Determination of the biaxial strain in the (010) plane at which Cu2SiS3 (Cmc2_1) attains a specified band gap

The biaxial strain in the (010) plane at which the band gap of Cu2SiS3 (Cmc2_1) reaches 1.47 eV, within 0.01 eV, is sought. It is determined by calculations with r2SCAN+D3(BJ) in the unnamed plane-wave code. The calculations were performed on structures previously relaxed at the r2SCAN level. Runs are limited to the following settings: 0, +0.75, +1.5 and +2.25 %.

The search is begun at 0 %, where 1.54 eV is found.

The first run was made at an extreme of the available settings, and the value obtained was too high. Only the settings on one side therefore remain, and +0.75 % is taken next. It gives 1.51 eV.

The last two runs, joined by a straight line, put the target at roughly +1.75 %. The run is made at +1.5 %, the nearest available setting, and gives 1.47 eV.

Agreement with the target within the tolerance is reached, and the search is closed, three runs having been made.